At what share of Sb replaced by As does the mean nearest-neighbour distance of MgIn2Sb (Cm) come to 2.92 Å, within 0.01 Å? To answer this, we ran calculations with WC in SIESTA 5.4.2 at a sequence of settings. Only the settings 0, 25, 50, 75 and 100 % were available for runs, and no values between them have been computed.

The first run, at 75 %, gave 2.79 Å. That was lower than wanted, but one run could not show which way to go, so we probed at 25 % as well and found 2.92 Å. That is close enough to the target of 2.92 Å, and no further runs were needed.